This section finds the thickness of a film with (110) faces that gives Rb2IBr (P4/mmm) a band gap of 4.04 eV, within 0.01 eV. All runs used PBEsol as implemented in GPAW. Only 7.1, 10.6, 14.2 and 17.7 Å are available as settings for the runs.

At 7.1 Å, the result is 4.12 eV. Since the first run used an extreme setting and came out too high, the search could only continue in one direction. 14.2 Å was next and gave 4.02 eV.

Between 7.1 Å and 14.2 Å the result crosses the target, so the next setting is 10.6 Å. It gives 4.04 eV. This lies within the tolerance, which ends the search after three runs.